## Thickness of a film with (11-20) faces required for a given mean nearest-neighbour distance of Al3Ag (P-6m2)

At which thickness of a film with (11-20) faces does the mean nearest-neighbour distance of Al3Ag (P-6m2) equal 2.7830 Å, within 0.0020 Å? EAM calculations in LAMMPS are used to answer this. Runs are available at 4.3, 7.2, 10.1 and 13 Å and at no intermediate or further settings.

Starting at 7.2 Å, the calculated value is 2.7570 Å.

Too low a value was obtained. With only one run the direction is unknown, so a second one is done at 13 Å. It gives 2.7821 Å.

Since this is close enough to 2.7830 Å, the search is complete.